Finding the strain along [001] under uniaxial stress that gives InBN2 (P-4m2) a chosen mean nearest-neighbour distance

For InBN2 (P-4m2), we search for the strain along [001] under uniaxial stress at which the mean nearest-neighbour distance equals 1.7842 Å within 0.0004 Å. All runs use r2SCAN in VASP. Runs are possible at -1.5, 0, +1.5 and +3 %, and at no other setting.

The first run, at +3 %, gives 1.7910 Å. We know that stretching a crystal usually moves its atoms apart. With the current value too high, this points to +1.5 %, which yields 1.7875 Å. The linear estimate from the last two runs points to about +0.1 %. We run at 0 %, the closest available setting, and obtain 1.7845 Å. We accept this result, since it falls within the tolerance around the target 1.7842 Å. The search ends after three runs.